The question is at which biaxial strain in the (001) plane the minimum direct gap of PaYO4 (I4_1/amd) equals 3.266 eV, to within 0.020 eV. It is answered by r2SCAN+D3(BJ) calculations carried out in the unnamed plane-wave code. Runs are available only at the following settings: 0, +1.5, +3 and +4.5 %.

Run 1, at +4.5 %: 2.923 eV.
Run 1 was made at an extreme setting, and its result was too low. The search therefore continues on one side only, with +3 %. Result: 3.099 eV.
A straight line through the two most recent results crosses the target at approximately +1.6 %. Calculated at +1.5 %: 3.267 eV.
The result agrees with the target of 3.266 eV within the tolerance. The search is complete after three runs.